# Search among crystals of three elements for a crystal with a set minimum direct gap

The question addressed is which of 9 crystals of three elements has a minimum direct gap of 4.486 eV, within 0.200 eV. The minimum direct gap is calculated one candidate at a time with HSE06+D3(BJ) in the unnamed code. Relaxation of the crystal structures was carried out earlier with r2SCAN.

Known values of the mean atomic mass are available for every candidate, as listed here.

| candidate | structure | mean atomic mass (u) |
|---|---|---|
| Na3VO4 | I-42m | 22.99 |
| Lu4S5O | C2 | 87.62 |
| AlIn5As6 | Cm | 87.55 |
| Hf3Ge3N8 | R-3m | 61.82 |
| CaTiO3 | P4mm | 27.19 |
| WMo2Si6 | C222 | 60.47 |
| GeSn2N4 | P2_1/m | 52.30 |
| MgTiO3 | P4mm | 24.03 |
| SrTiO3 | P4mm | 36.70 |

The selection is guided by a trend seen in earlier results for crystals of three elements: where the mean atomic mass is higher, the minimum direct gap is mostly smaller.

A first calculation was made for SrTiO3, giving 3.805 eV.

Since the result was too low, CaTiO3 was chosen next for its lower mean atomic mass of 27.19 u. A value of 4.483 eV was obtained.

With this result, the crystal sought is identified, and the search is stopped.